**Search over biaxial strain in its plane for a wanted minimum direct gap of Zr2Hf2Se3S5 (single layer)**

This search looked for the biaxial strain in its plane that brought the minimum direct gap of Zr2Hf2Se3S5 (single layer) to 0.846 eV, with a tolerance of 0.030 eV, using PBE in VASP. The set of settings at which runs could be made was restricted to -1.5, 0, +1.5 and +3 %.

At 0 %, the first run gave 0.784 eV. As the value fell short of the target and one run could not show the direction, a second run was made at +3 %. It returned 1.107 eV. The runs at 0 % and +3 % enclosed the target. A run at +1.5 %, between them, gave 0.955 eV. Between the neighbouring settings 0 % and +1.5 % the result crossed the target of 0.846 eV, but neither setting gave a value within the tolerance, so no setting was found. The closest was 0 % at 0.784 eV. On a straight line between the two results, the target was reached at about +0.5 %.